In this exercise, the pressure is varied until the density of GaBN2 (R3m) equals 5.315 g/cm³ within 0.020 g/cm³. The values are calculated with r2SCAN using VASP. The admissible settings for a run are 0, 5, 10 and 20 GPa. No other values can be treated.

At 0 GPa, the initial run gives 5.215 g/cm³. We know from physics that pressure raises the density. With the present value too low, the appropriate next setting is 5 GPa, and the calculation there gives 5.318 g/cm³.

This lies within the tolerance of the target, and the search ends here after two runs. Interpolated between the runs, the setting for exactly 5.315 g/cm³ is about 4.85 GPa.